Progress on matching a set density of states near the Fermi level among crystals that contain neodymium

Which of 9 crystals that contain neodymium has a density of states near the Fermi level of 1.516 states/eV per atom, within 0.020 states/eV per atom? To answer this, we calculated the density of states near the Fermi level of the candidates one at a time, with r2SCAN in VASP.

The mean atomic mass of every candidate is already known and is listed in the table below.

| candidate | structure | mean atomic mass (u) |
|---|---|---|
| Nd2CuO4 | I4/mmm | 59.4 |
| NdSe | rock salt | 111.6 |
| NaNdMgHg | F-43m | 98.0 |
| NdGaO3 | cubic perovskite | 52.4 |
| Nd2NiO4 | I4/mmm | 58.7 |
| Nd2O3 | P-3m1 | 67.3 |
| NdZn2Si2 | I4/mmm | 66.2 |
| NdTe | rock salt | 135.9 |
| LiNdHg2 | Heusler | 138.1 |

The selection was guided by the trend seen earlier for crystals that contain neodymium, in which a higher mean atomic mass mostly comes with a higher density of states near the Fermi level.

The first candidate was NdTe, whose density of states near the Fermi level came out as 2.131 states/eV per atom. That was higher than wanted, so the search continued with NaNdMgHg, which has a lower mean atomic mass at 98.0 u. Its result was 1.841 states/eV per atom. The last two results, joined by a straight line, suggest a mean atomic mass of about 55.5 u. The nearest remaining candidate is NdGaO3 (52.4 u), for which we found 1.512 states/eV per atom. That matches the target of 1.516 states/eV per atom, and the search was complete.